Finding the share of Se replaced by S that gives Pb2TeSe (Cm) a target lattice parameter a

At what share of Se replaced by S does the lattice parameter a of Pb2TeSe (Cm) come to 23.2917 Å, within 0.0200 Å? To find out, we ran PET-MAD-S 1.6 calculations in UPET 0.3.1 at several settings. The settings open to us are 0, 33.3, 66.7 and 100 %, and no runs are possible in between.

At 100 %, the first calculation yields 23.0487 Å.

Since the extreme setting we began with gave a value that was too low, the search could only proceed in one direction. Running 33.3 % next gave 23.2963 Å.

This lies within the tolerance of the target, so the search ends here, after two runs.

By interpolation between the runs, exactly 23.2917 Å corresponds to about 34.5 %.